# Effect of biaxial strain in the (0001) plane on the volume per atom of Al2PN (P3m1)

At what biaxial strain in the (0001) plane does the volume per atom of Al2PN (P3m1) come to 14.460 Å³, within 0.060 Å³? Calculations with PET-OMat-S in UPET answer this. Results are available solely for -4.5, -3, -1.5 and 0 %.

The first run, at 0 %, gives 15.245 Å³.

The value so far is too high. Since stretching a crystal usually gives it more volume, the next run uses −1.5 %, which gives 14.927 Å³.

A straight line through the last two runs reaches the target at about −3.7 %, and the nearest available setting, −3 %, gives 14.592 Å³.

The last step went the right way but not far enough, so −4.5 % is next, giving 14.269 Å³.

The target of 14.460 Å³ lies between the results for the adjacent settings −4.5 % and −3 %, neither of which is within the tolerance. The search therefore ends without a match. The nearest result, 14.592 Å³, belongs to −3 %, and linear interpolation places the target at about −3.6 %.